**Finding the biaxial strain in the (001) plane that gives Ti2Cd (I4/mmm) the density we want**

We run SIESTA 5.4.2 with vdW-DF-C09 on Ti2Cd (I4/mmm) and change the biaxial strain in the (001) plane until the density lands on 6.476 g/cm³, within 0.007 g/cm³. The runs are limited to -0.8, 0, +0.8 and +1.6 %, and nothing in between.

The first run, at 0 %, gives 6.519 g/cm³. Right now we are too high. Here the physics helps: stretching a crystal usually lowers its density. That points us to +0.8 %, which gives 6.474 g/cm³.

Close enough: the result sits within the tolerance, so the search ends here. Interpolating between our runs, exactly 6.476 g/cm³ lies at about +0.764 %.